Target: a minimum direct gap of 2.66 eV ± 0.20 eV, among 15 crystals that contain silicon. Each minimum direct gap is calculated individually with PBE in VASP. The table lists the mean nearest-neighbour distance of each candidate, taken from earlier calculations.

```
candidate,mean nearest-neighbour distance (Å)
Sr2SiN2Cl2 (C2/m),2.2801
SiGeO4 (Imm2),1.6480
Zr5SiN8 (R-3m),2.0564
ZrSiO4 (P-42_1m),1.8470
Si7Ge (P-43m),2.3767
HfSi3GeSnN8 (Pm),1.8090
SiO2 (P4_12_12),1.6249
Si3Ge4Sn (Pmm2),2.4509
SiGeC14 (Imm2),1.6005
ZrSiO4 (Imm2),1.7136
ZrSiO4 (F222),1.7408
TiSiC2 (Pm),1.9347
Cd2SiGeO6 (R3),1.9143
MgSiO3 (Cm),1.7510
TiSiPb2O6 (P4/mmm),2.0371
```

Among crystals that contain silicon, a larger mean nearest-neighbour distance has mostly gone with a smaller minimum direct gap in earlier results. The search uses this to pick candidates. First, SiGeO4 is calculated, giving a minimum direct gap of 3.94 eV. The result is above the target. We move to a larger mean nearest-neighbour distance and try ZrSiO4 (P-42_1m) (1.8470 Å), which gives 2.73 eV. This crystal meets the target of 2.66 eV within tolerance, so the search stops.